# On the biaxial strain in the (0001) plane required for a chosen in-plane stress in LaYH6O6 (P-6)

This search looks for the biaxial strain in the (0001) plane at which the in-plane stress of LaYH6O6 (P-6) equals 1.093 GPa, with a tolerance of 0.200 GPa. The calculations are done with PET-OMat-S in UPET. No setting other than -2.4, -1.2, +1.2 and +2.4 % is available for a run.

Run one is made at +2.4 % and gives 1.887 GPa.

The value so far is too high. Since more stretching needs more tensile stress, the next setting is -1.2 %. It gives -1.179 GPa.

A straight line through the last two runs reaches the target at about +1.5 %. The nearest available setting is +1.2 %, which gives 1.016 GPa.

The search ends here, after three runs. The result is within the tolerance.